The question addressed here was at which share of S replaced by Se the density of MgS (rock salt) would equal 4.09 g/cm³ to within 0.07 g/cm³. It was answered with PBE calculations in the unnamed code. The grid of settings comprised 0, 50, 75 and 100 % only.

A first calculation was made at 75 % and gave 3.77 g/cm³. The result fell short of the target. With only one point available, the direction of change was unknown, and a further run at 0 % gave 2.62 g/cm³. From the last two points, a linear estimate put the target at roughly 96 %. The closest setting, 100 %, was used next and gave 4.10 g/cm³. The value was within the tolerance, and the search was complete after three runs.